**Choosing the biaxial strain in the (0001) plane at which Li2TaNbO6 (R-3) attains a required in-plane stress**

This section looks for the biaxial strain in the (0001) plane at which the in-plane stress of Li2TaNbO6 (R-3) comes to 2.212 GPa (to within 0.500 GPa). The calculations use PET-OMat-S in UPET. The choice of settings is limited to -2, -1, +1 and +2 %, and no further values can be calculated.

Starting at +2 %, we obtain 4.319 GPa. So far the result is too high. Given that more stretching needs more tensile stress, the setting on the side indicated is +1 %, and it yields 2.112 GPa. This is within the tolerance of the target, and the search is complete.